Using PBEsol in GPAW 26.7.0, we searched for the biaxial strain in the (001) plane at which MnGa (P4/mmm) has a volume per atom of 12.972 Å³, within 0.006 Å³. Only 0, +0.5, +1 and +1.5 % are available as settings for the runs.

The run at 0 % gives 12.920 Å³. The current result is too low. Because stretching a crystal usually gives it more volume, the search moved to +1 %, which gave 13.017 Å³. From a straight line through the last two results, the target lies at about +0.54 %. At +0.5 %, the closest setting, the value is 12.973 Å³. This is within the tolerance, and the search ends.